Which of 12 crystals that contain aluminium has a mean nearest-neighbour distance of 1.88 Å, within 0.04 Å? The mean nearest-neighbour distance is calculated for one candidate at a time with SevenNet-0 in SevenNet.

For each candidate the mean atomic mass is known beforehand:

| candidate | structure | mean atomic mass (u) |
|---|---|---|
| AlGaSbP | R3m | 62.36 |
| Al5Ni4Cu | P4/m | 43.32 |
| TiAlCoCu | P4mm | 49.33 |
| Sc2AlBN4 | P3m1 | 22.97 |
| LuScAlGaO6 | R3 | 41.26 |
| HfAl | WC type | 102.74 |
| Al3Ni2Pt | Cmmm | 65.57 |
| AlCuTe2 | P3m1 | 86.43 |
| AlInP2 | P-4m2 | 50.94 |
| YTiAl2O6 | P-3m1 | 28.67 |
| MgAl | P2/m | 25.64 |
| Y3Al2 | P4_2/mnm | 64.14 |

Among crystals that contain aluminium, a higher mean atomic mass has mostly gone with a larger mean nearest-neighbour distance in earlier results. The choice of candidates follows this rule.

The first candidate, MgAl, gives a mean nearest-neighbour distance of 2.88 Å. To lower the result, Sc2AlBN4, with a lower mean atomic mass of 22.97 u, is calculated next: 1.85 Å. The search ends here, as this crystal fulfils the requirement.